The target is a volume per atom of 11.48 Å³ for Sc2GaInO6 (R3), with a tolerance of 0.01 Å³. The setting varied is biaxial strain in the (10-10) plane, and each point is calculated with PBE in Quantum ESPRESSO. Runs are restricted to -2.25, -1.5, -0.75 and 0 %, with no intermediate settings possible.

Starting from 0 % gives 11.76 Å³.

The value so far is too high. Since stretching a crystal usually gives it more volume, the next run uses −1.5 %, which gives 11.57 Å³.

A straight line through the last two runs reaches the target at about −2.21 %. The nearest available setting is −2.25 %, which gives 11.47 Å³.

With the result this close to 11.48 Å³, within the tolerance, no further runs are needed. The search took three runs.

Below is a list of all runs, from first to last.

\begin{tabular}{lr}
\hline
strain (\%) & volume per atom (Å³) \\
\hline
0 & 11.76 \\
-1.5 & 11.57 \\
-2.25 & 11.47 \\
\hline
\end{tabular}